### Searching among crystals of two elements for a target mean nearest-neighbour distance

The aim here is to identify, among 8 crystals of two elements, a crystal whose mean nearest-neighbour distance equals 2.823 Å within 0.020 Å. Candidates are calculated one after another with PBE+D3(BJ) in GPAW 26.7.0.

The table below gives the mean atomic mass of every candidate, which is known in advance.

| candidate | structure | mean atomic mass (u) |
|---|---|---|
| ZnSe | NiAs type | 72 |
| MoS2 | CdI2 type | 53 |
| RuSe2 | Pa-3 | 86 |
| MoSe2 | P6_3/mmc | 85 |
| SbBr3 | C2/m | 90 |
| InTe | NiAs type | 121 |
| BiBr3 | P2_1/c | 112 |
| InS | zinc blende | 73 |

Previous results for crystals of two elements indicate that the mean nearest-neighbour distance is mostly larger where the mean atomic mass is higher. This relation informs the selection.

The first candidate is BiBr3, for which the mean nearest-neighbour distance comes out as 2.885 Å. This result is too high, so a crystal with a lower mean atomic mass is taken next: SbBr3, with a mean atomic mass of 90 u. It gives 2.824 Å. This crystal thus satisfies the criterion, and the search ends here.